The question to be answered is at which biaxial strain in the (001) plane the volume per atom of ZnNiCu2 (P4/mmm) reaches 11.504 Å³, within 0.020 Å³. It is answered by calculations with PET-MAD-S 1.6 in UPET 0.3.1. Calculations can be carried out at the following settings only: -1, 0, +1 and +2 %.

First, the calculation is carried out at +2 %. The result is 11.699 Å³.

It is known that stretching a crystal usually gives it more volume. With the current value too high, the setting is therefore moved to 0 %, and 11.511 Å³ is obtained.

This value is accepted, as it lies within the tolerance of the target.